Matching a wanted band gap within crystals of space group P4/mmm

Among 9 crystals of space group P4/mmm, I looked for one with a band gap of 3.573 eV, within 0.040 eV. I calculated the band gap with PBEsol+U in SIESTA 5.4.2, one candidate at a time. Before these calculations, the crystal structures were relaxed with PBEsol. Here are the candidates with their mean atomic mass, which I had before the search.

| candidate | mean atomic mass (u) |
|---|---|
| TiSnPb2O6 | 67.7 |
| BaSrHf2O6 | 67.8 |
| HfTiSn2O6 | 56.0 |
| Ba3Ti2SnO9 | 51.4 |
| Mg2HfTiO6 | 37.1 |
| BaCaTi2O6 | 36.9 |
| HfTiGe2O6 | 46.8 |
| Sr2HfTiO6 | 49.8 |
| BaTi2PbO6 | 53.6 |

In my earlier results for crystals of space group P4/mmm, those with a higher mean atomic mass mostly also have a larger band gap. I used this to guide the choice, but only within crystals of space group P4/mmm.

The first candidate was TiSnPb2O6. Its band gap came out as 2.110 eV.

The result was below the target, so the next run was BaSrHf2O6, with its higher mean atomic mass of 67.8 u. It gave 3.547 eV.

With this result within the tolerance, the search is over after two runs, and this is the crystal I was after.